The aim is the biaxial strain in the (0001) plane at which Ti2Sn (P6_3/mmc) has a mean nearest-neighbour distance of 2.743 Å (tolerance 0.001 Å). Runs were done with PBEsol in VASP 6.6.1. Only -1, -0.5, 0, +0.5 and +1 % can be run, and nothing in between.

A first run at 0 % yields 2.733 Å. Current result: too low. Stretching a crystal usually moves its atoms apart, so the correction points one way, and +0.5 % is the next run. It gives 2.741 Å.

That step went the right way but not far enough, so next is +1 %: 2.748 Å. The target of 2.743 Å falls between the results for +0.5 % and +1 %, which are adjacent settings, and both miss it by more than the tolerance. Best available: +0.5 %, giving 2.741 Å. A straight line between the two reaches the target near +0.64 %.